Target: a uniaxial stress of 3.22 GPa ± 0.40 GPa for Mo2TeSeS2 (P3m1). The setting varied is strain along [11-20] under uniaxial stress, and each run is a PBE+D3(BJ) calculation in GPAW. The available settings are limited to -2, -1, +1 and +2 %.

The search begins at -2 %, which yields -4.05 GPa. The value so far is too low. Since more stretching needs more tensile stress, the next run used +1 %, which gave 1.78 GPa.

A straight line through the last two runs reaches the target at about +1.7 %. The nearest available setting is +2 %, which gives 3.40 GPa. That lies close enough to 3.22 GPa, and the search stops after three runs.